A mean nearest-neighbour distance of 2.6097 Å, within 0.0400 Å, is the target of this search among 16 crystals that contain arsenic. For each candidate, the mean nearest-neighbour distance is obtained from a separate PET-OMAD-S calculation in UPET 0.3.1.

The candidates are listed below together with their mean atomic mass, which is known beforehand.

```
candidate              mean atomic mass (u)
In6SbAs2P3 (P-4m2)                    87.79
InBAs2 (P-4m2)                        68.87
Ca4BiAs (I4mm)                        74.04
Al3InAs2P2 (P-4m2)                    50.94
Li6AsP (P4/mmm)                       18.44
Al3InBi3As (Cm)                      112.20
B2AsN (R3m)                           27.64
MgGa2SiAs4 (Aem2)                     61.44
AlGaSbAs (I2_12_12_1)                 73.35
LuYBiAs (R3m)                        136.94
SrAs2O6 (P-31m)                       37.05
Zr4As4C (I4/mmm)                      75.18
VAs (Pnma)                            62.93
PdPtAs4 (P-1)                        100.20
GaIn4As4P (I4mm)                      85.97
In4AsP3 (P-43m)                       78.39
```

Among crystals that contain arsenic, earlier results show that the mean nearest-neighbour distance is mostly larger where the mean atomic mass is higher. The candidates are chosen with this in mind.

A first calculation is made for PdPtAs4, yielding 2.4258 Å. The last result falls short of the target. A candidate with a higher mean atomic mass is therefore calculated: Al3InBi3As (112.20 u), which yields 2.6358 Å. With this result inside the tolerance, the crystal is identified as the one sought, after two runs.